The aim is to find which of 11 crystals of space group P1 has a formation energy of −0.80 eV/atom, within 0.06 eV/atom. The formation energy is calculated with PBEsol in GPAW, one candidate at a time.

For all candidates, the mean atomic mass is available in advance, as shown below.

```
candidate       mean atomic mass (u)
YSc2AlN4                       32.73
Mg3ZnCd2Se6                    69.75
Al3PdPt3Ge                    105.65
Pd3Pt5Se8                     120.40
Al5SbAs2P2                     46.85
GePbBi2Te5                    148.42
MgZn3Cd4O8                     49.88
InAgTeSe                      107.32
Zn3CdSi2Ge2O12                 35.10
Si2SnS5O                       39.02
Al2GaInSb4                     90.69
```

The choice is guided by earlier results for crystals of space group P1, in which a higher mean atomic mass was mostly accompanied by a higher formation energy.

For the first candidate, Al2GaInSb4, the calculated formation energy is −0.11 eV/atom.

This is too high, so the next candidate should have a lower mean atomic mass: Al5SbAs2P2, with 46.85 u. It gives −0.41 eV/atom.

The result lies above the target, so the search turns to YSc2AlN4, whose mean atomic mass of 32.73 u is lower. Its calculated value is −1.68 eV/atom.

The last two results, joined by a straight line, indicate a mean atomic mass of about 42.51 u. The next candidate is therefore Si2SnS5O, whose mean atomic mass of 39.02 u is closest, and the calculation gives −0.79 eV/atom.

This is close enough to the target of −0.80 eV/atom, and the search among the crystals ends here.